Calculations with PBEsol in Quantum ESPRESSO serve to establish the biaxial strain in the (001) plane at which K4AlCuF8 (C2/m) attains a minimum direct gap of 1.886 eV, within 0.009 eV. The available runs are restricted to the settings -3, -2, -1 and 0 %.

The first run, at 0 %, gives 1.707 eV. Because the initial run was made at the extreme setting and its value was too low, the search could continue in one direction only. At -1 % the value is 1.766 eV. A straight line through the last two runs reaches the target at about -3.0 %. The nearest available setting is -3 %, which gives 1.890 eV. The value is within the tolerance of the target, so the search stops here, after three runs in total.

All calculations are collected in the following table, in order of execution.

<table>
<tr><th>strain (%)</th><th>minimum direct gap (eV)</th></tr>
<tr><td>0</td><td>1.707</td></tr>
<tr><td>-1</td><td>1.766</td></tr>
<tr><td>-3</td><td>1.890</td></tr>
</table>